### Cs2PdC2 (P-3m1): reaching a target mean nearest-neighbour distance by varying the pressure

The task is to find the pressure at which Cs2PdC2 (P-3m1) has a mean nearest-neighbour distance of 2.2312 Å. A deviation of 0.0030 Å is allowed. Each run uses PBE in GPAW 26.7.0. The calculations can be done only at 0, 0.5, 1 and 2 GPa.

The first run is at 0 GPa. It gives 2.2568 Å.

Our value is too high. It is known that pressure usually brings the atoms closer together. This points to 1 GPa as the next setting. With 1 GPa, the value is 2.2293 Å.

The result agrees with 2.2312 Å within the tolerance. The search ends after two runs.